Of 11 films that contain nitrogen, which reaches an ionisation energy of 5.68 eV, within 0.10 eV? Calculations with RPBE in SIESTA 5.4.2 answer this, one candidate at a time. Structures were relaxed beforehand with PBEsol. Earlier calculations give the band gap for each candidate, as follows.

```
candidate        crystal structure    film  band gap (eV)
In4AsP2N(11-20)                R3m   8.1 Å           0.93
Sc2AlN3(010)                  C2/c   9.3 Å           0.83
ZnGeN2(010)                 P2_1/c  15.9 Å           1.70
ZnSiN2(11-20)                 R-3m   5.6 Å           1.45
Sn3N4(0001)                 P6_3/m   3.4 Å           1.41
YSc2N3(110)                 I4/mmm   4.6 Å           0.37
ScN(110)                 rock salt   9.5 Å           0.43
MgGeN2(11-20)                 P3m1   9.6 Å           0.84
GeSn2N4(010)                P2_1/m   6.6 Å           0.46
YSc2InN4(100)                I-4m2   4.6 Å           1.13
YScN2(010)                    C2/m   5.0 Å           0.24
```

Among films that contain nitrogen, those with a larger band gap have mostly had a higher ionisation energy in earlier results, and the search uses this.

First candidate: Sc2AlN3(010). Its ionisation energy comes out as 3.70 eV. The value lies below the target, so ZnSiN2(11-20) is chosen for its larger band gap, 1.45 eV. It yields 4.94 eV. The value falls short of the target, so the next candidate has a larger band gap. ZnGeN2(010), at 1.70 eV, gives 5.65 eV. The result is within the tolerance. This crystal is the one sought, found after three runs.